At which biaxial strain in the (110) plane does the strain normal to the plane of Si (diamond) reach -0.42 %, within 0.08 %? Calculations with SCC-DFTB in DFTB+ answer this. Only the settings -1.5, -0.75, +0.75 and +1.5 % are available for a run, and the search stays within them.

The search begins at +1.5 %, which gives -0.79 %. The current result is too low. Since a crystal that is stretched in a plane usually gets thinner across it, the next run moves to -0.75 %, which gives 0.42 %. A linear estimate from the last two runs puts the target near +0.81 %. We run the nearest available setting, +0.75 %, and obtain -0.40 %. With this value inside the tolerance, no further run is needed.